Which of the crystals of space group Ima2 that contain nitrogen reaches the wanted mean nearest-neighbour distance

The aim here is to find which of 11 crystals of space group Ima2 that contain nitrogen has a mean nearest-neighbour distance of 2.024 Å within 0.008 Å, calculating the mean nearest-neighbour distance with PBEsol in VASP 6.6.1 for one candidate at a time.

Known values of the mean atomic mass for all candidates are collected in the following table.

| candidate | mean atomic mass (u) |
|---|---|
| RbYCdN2 | 63.0 |
| Ga4AsP2N | 53.7 |
| ZrZnN2 | 46.2 |
| ZrSnN2 | 59.5 |
| Ga2PN | 46.1 |
| Ta3CN2 | 97.1 |
| GeSnN2 | 54.8 |
| GaAlN2 | 31.2 |
| HfSnN2 | 81.3 |
| Al2PN | 24.7 |
| MgZrN2 | 35.9 |

For crystals of space group Ima2 that contain nitrogen, previous results indicate that the mean nearest-neighbour distance is mostly larger when the mean atomic mass is higher, and the search made use of this.

For Ga4AsP2N, the first candidate, the calculated mean nearest-neighbour distance is 2.165 Å. To bring the value down, the search moves to a lower mean atomic mass and takes GaAlN2 (31.2 u), which gives 1.905 Å. A straight line through the last two results puts the target at a mean atomic mass of about 41.5 u. Of the candidates left, Ga2PN comes nearest, at 46.1 u, and it gives 2.071 Å. Since the result lies above the target, the next candidate has a lower mean atomic mass. It is MgZrN2, at 35.9 u, and it gives 2.026 Å. That matches 2.024 Å within the tolerance, so this crystal is the one being looked for.